For Zr2N2O (P2_1/m), the density depends on the biaxial strain in the (001) plane. We look for the setting that gives 5.81 g/cm³, within 0.02 g/cm³, using PBE in the unnamed plane-wave code. Only a fixed set of settings can be run: -3, -1.5, 0, +1.5 and +3 %.

A first calculation at -1.5 % gives 5.92 g/cm³.

Here the result is too high. Since stretching a crystal usually lowers its density, we can tell where to look rather than guess. The next run uses 0 %, and it yields 5.82 g/cm³.

That value is near enough to the target, so we stop after two runs.